Searching crystals that contain cobalt for a set net spin moment per atom

We searched 11 crystals that contain cobalt for a net spin moment per atom of 0.37 μB within 0.07 μB, running PBE in VASP on one candidate at a time. Earlier calculations had given the density of states near the Fermi level for every candidate, as listed below.

```
candidate          DOS within 0.2 eV of the Fermi level (states/eV per atom)
Fe3Co7 (P3m1)                                                           1.10
MgCo4Ge (P-6m2)                                                         1.69
Fe2CoPd (P4/mmm)                                                        0.72
Fe5Co2 (Fmmm)                                                           0.83
CoRu3Si4 (Pm)                                                           0.62
CoIrBi2O6 (P4mm)                                                        0.69
Al2CoB6 (R-3m)                                                          0.35
Al2CoNi (I4/mmm)                                                        0.61
Fe2Co3Pt3 (P-4m2)                                                       0.83
CoCu2SiS4 (I-42m)                                                       0.30
Co3Ru (Cmc2_1)                                                          1.27
```

For crystals that contain cobalt, a higher density of states near the Fermi level had mostly come with a larger net spin moment per atom in earlier results, so the search followed that trend. For the first candidate, MgCo4Ge, the net spin moment per atom came out as 0.65 μB. To bring the value down, we picked Co3Ru, with a lower density of states near the Fermi level of 1.27 states/eV per atom, and obtained 0.99 μB. For Co3Ru, the value went the wrong way, which showed that the density of states near the Fermi level was not the only factor. We carried on. Since the result was too high, we chose Fe5Co2, with a lower density of states near the Fermi level of 0.83 states/eV per atom. It gave 2.27 μB. Against the rule, the result for Fe5Co2 was further from the target. Factors other than the density of states near the Fermi level played a part, and the search went on. To bring the value down, we picked CoCu2SiS4, with a lower density of states near the Fermi level of 0.30 states/eV per atom, and obtained 0.37 μB. That matched the target of 0.37 μB, so the search stopped after four runs.